This memo sets out a search among 8 crystals that contain nitrogen for a minimum direct gap of 0.881 eV within 0.070 eV, calculating one candidate at a time with PBE in SIESTA. The crystal structures were relaxed beforehand with PBEsol.

The following table gives the known mean atomic mass for every candidate.

```
candidate,mean atomic mass (u)
Ge2SiN4 (Cc),32.77
Sc3In2BN6 (P3m1),38.28
HfSi4CN8 (Pm),29.64
Al5C3N (P6_3mc),20.55
RbScH8N4 (P4/n),13.89
TaN (I4_1md),97.48
SrTaNO2 (Pmc2_1),62.91
InAlN2 (P-6m2),42.45
```

Earlier results for crystals that contain nitrogen show that those with a higher mean atomic mass mostly have a smaller minimum direct gap. This guides the choice of candidates.

We began with RbScH8N4, which gives 3.201 eV. Since the value is too high, the search moves to a higher mean atomic mass and takes TaN (97.48 u), which yields 0.874 eV. This is the crystal sought, and the search ends after two runs.